**Which of the crystals with the half-Heusler structure has the wanted Debye temperature**

Out of 12 crystals with the half-Heusler structure, we want one whose Debye temperature comes to 351 K, with a tolerance of 10 K. The Debye temperature is computed with PBEsol in VASP, one candidate after another.

For every candidate, the mean atomic mass is known beforehand and listed here.

| candidate | mean atomic mass (u) |
|---|---|
| PtIrSi | 138.5 |
| YPtSb | 135.2 |
| LiZnAs | 49.1 |
| CoSiGe | 53.2 |
| VNiSb | 77.1 |
| NbFeSb | 90.2 |
| NbFeP | 59.9 |
| HfNiSn | 118.6 |
| TiFeSb | 75.2 |
| LiAlSi | 20.7 |
| NbFeAs | 74.6 |
| GdAuSn | 157.6 |

For crystals with the half-Heusler structure, earlier results suggest that the mean atomic mass and the Debye temperature move in opposite directions: a higher mean atomic mass mostly means a lower Debye temperature. The choice of candidate follows this rule.

First we calculate LiAlSi and get 664 K. That is too high, so we move to a crystal with a higher mean atomic mass: YPtSb, at 135.2 u. It gives 273 K. Drawing a straight line through the last two points, we expect the target near a mean atomic mass of 112.4 u. We pick HfNiSn (118.6 u), the nearest remaining, and get 351 K. This is the crystal we were looking for, so the search stops here.